In this example we want to find the strain along [100] under uniaxial stress at which the band gap of LaYAl2O6 (I-42m) comes to 4.231 eV, within 0.006 eV. We answer this with calculations using r2SCAN in the unnamed plane-wave code. It is important to know that the atomic positions and cell shapes came from an earlier relaxation with PBEsol. Only -1.6, -0.8, 0, +0.8 and +1.6 % are available as settings for the runs, and any answer must be chosen from among them.

To get started, we calculate at −0.8 % and obtain 4.167 eV.

That lies below the target, and one run alone cannot tell us the direction. A second run at 0 % gives 4.219 eV.

That step helped, though not enough. Going further, to +1.6 %, we get 4.251 eV.

The last two runs define a straight line that crosses the target at around +0.60 %. At +0.8 %, the closest setting to that, the result is 4.234 eV.

The result lies within the tolerance, which means the search is finished. Reaching 4.231 eV took four runs.